## Finding a crystal with a given band gap among films with (010) faces that contain nitrogen

We search 9 films with (010) faces that contain nitrogen for a crystal whose band gap is 1.33 eV to within 0.06 eV. Each candidate is calculated separately with r2SCAN+D3(BJ), using the unnamed plane-wave code. The following table collects the mean nearest-neighbour distance of the candidates, as obtained in earlier calculations.

| candidate | crystal structure | film | mean nearest-neighbour distance (Å) |
|---|---|---|---|
| Lu3InN4(010) | C2/m | 6.7 Å | 2.1686 |
| Sc4AlGaN6(010) | C2/m | 9.2 Å | 2.0523 |
| Si6As2N4O3(010) | – | 8 Å, As at the surface | 1.7119 |
| Si6P2N4O3(010) | – | 8 Å, P at the surface | 1.6984 |
| Si2N2O(010) | – | 8 Å, N at the surface | 1.6406 |
| YGaIn2N4(010) | Cm | 5.4 Å | 2.0093 |
| SiGeSnN4(010) | P2_1/m | 7.8 Å | 1.7695 |
| Si6Sb2N4O3(010) | – | 8 Å, Sb at the surface | 1.7486 |
| In5AsP3N(010) | Imm2 | 6.1 Å | 2.4275 |

Earlier results for films with (010) faces that contain nitrogen show that those with a larger mean nearest-neighbour distance mostly have a smaller band gap, and we use this to guide the choice.

1. We start with YGaIn2N4(010), which gives 0.80 eV.
2. The value is too low. SiGeSnN4(010), whose mean nearest-neighbour distance is smaller at 1.7695 Å, comes next and gives 0.48 eV.
3. With SiGeSnN4(010), the result moved the wrong way. The rule of thumb is only a rough guide, and the mean nearest-neighbour distance is not all that matters. We carry on. Because the last result is too low, the next choice is Si6P2N4O3(010), a crystal with a smaller mean nearest-neighbour distance (1.6984 Å). It gives 1.94 eV.
4. A linear estimate from the last two results places the target near a mean nearest-neighbour distance of 1.7281 Å. The nearest remaining candidate is Si6As2N4O3(010) (1.7119 Å), which yields 1.31 eV.

That is within the tolerance, so the search ends with this crystal.